### Matching the minimum direct gap of WMoO6 (P2_1/m) to a target by changing the biaxial strain in the (001) plane

Calculations with rev-vdW-DF2 in VASP 6.6.1 are used to find at which biaxial strain in the (001) plane the minimum direct gap of WMoO6 (P2_1/m) comes to 2.11 eV, within 0.02 eV. The choice of setting is limited to 0, +0.75, +1.5 and +2.25 %.

First run: 0 %, giving 1.97 eV. The starting setting was at the edge of the range, and its value is too low. So the search can only move one way. Next is +1.5 %, with a result of 2.27 eV.

Drawing a straight line through the last two results gives about +0.70 %. At +0.75 %, the nearest setting, the result is 2.12 eV. This is within the tolerance, so the search ends.